Setting the mean nearest-neighbour distance of Ge2CO6 (C222) through control of pressure

Calculations with AM05 in VASP serve to establish the pressure at which Ge2CO6 (C222) attains a mean nearest-neighbour distance of 1.547 Å, within 0.001 Å. The available runs are restricted to the settings 0, 2.5, 5 and 7.5 GPa.

At 0 GPa, the first run yields 1.552 Å. It is known that pressure usually brings the atoms closer together. With the present value too high, the appropriate next setting is 5 GPa, and it gives 1.542 Å.

A linear estimate from the last two runs places the target near 2.5 GPa. The closest setting available, 2.5 GPa, yields 1.547 Å. This lies within the tolerance, and the search is complete after three runs.